# Setting the mean nearest-neighbour distance of HgS (P6_3mc) through the choice of biaxial strain in the (0001) plane

We seek the biaxial strain in the (0001) plane at which the mean nearest-neighbour distance of HgS (P6_3mc) reaches 2.5729 Å within 0.0010 Å, using calculations with PBEsol in VASP. Calculations are available only at 0, +0.75, +1.5 and +2.25 %.

The first run, at 0 %, gives 2.5488 Å. The result is too low. It is known that stretching a crystal usually moves its atoms apart, which points to +0.75 %. The run at +0.75 % gives 2.5554 Å.

From a straight line through the last two results, the target lies at about +2.74 %. We run at +2.25 %, the nearest setting available, and obtain 2.5724 Å. This is within tolerance of the target, and the search ends.